Our search covers 16 crystals of space group Pmmm. The target is a Fermi velocity of 4.71 ×10⁵ m/s with a tolerance of 0.20 ×10⁵ m/s. Each step is one calculation with PBE in SIESTA 5.4.2. We start from values found in earlier calculations. The following table gives the volume per atom for each candidate.

| candidate | volume per atom (Å³) |
|---|---|
| CoNiIrMo | 12.793 |
| InNiAu2 | 16.872 |
| Ti2SiGe | 15.616 |
| Ta2AlIr | 16.354 |
| CoCu3 | 11.661 |
| InAu2Pd | 18.023 |
| CaFeSO | 16.671 |
| CoNiPtRu | 12.997 |
| CoNiPdPt | 13.398 |
| TiPtSi2 | 14.496 |
| CoIr3 | 13.682 |
| AlInBi2 | 28.925 |
| NiCuRu2 | 12.707 |
| MnNiPtRu | 13.251 |
| MnFeNiPt | 13.239 |
| TiTaAl2 | 16.531 |

A trend from earlier results guides the choice. Among crystals of space group Pmmm, those whose volume per atom is larger mostly have a Fermi velocity that is higher. Our first calculation is for CoIr3. The Fermi velocity is 3.99 ×10⁵ m/s. We are below the target, so the next crystal should have a larger volume per atom. Ti2SiGe fits, with 15.616 Å³, and gives 3.60 ×10⁵ m/s. For Ti2SiGe the value went the wrong way, although the rule of thumb said otherwise. The volume per atom alone does not decide the outcome, and we continue. We are below the target, so the next crystal should have a larger volume per atom. InAu2Pd fits, with 18.023 Å³, and gives 6.49 ×10⁵ m/s. A straight line through the last two results puts the target at a volume per atom of about 16.540 Å³. Of the crystals left, TiTaAl2 comes nearest, with 16.531 Å³. It gives 4.07 ×10⁵ m/s. A linear estimate from the last two results points to a volume per atom of about 16.926 Å³. Among the remaining crystals, InNiAu2 is closest at 16.872 Å³, and it yields 4.78 ×10⁵ m/s. That value is near enough to the target, and we stop here with this crystal.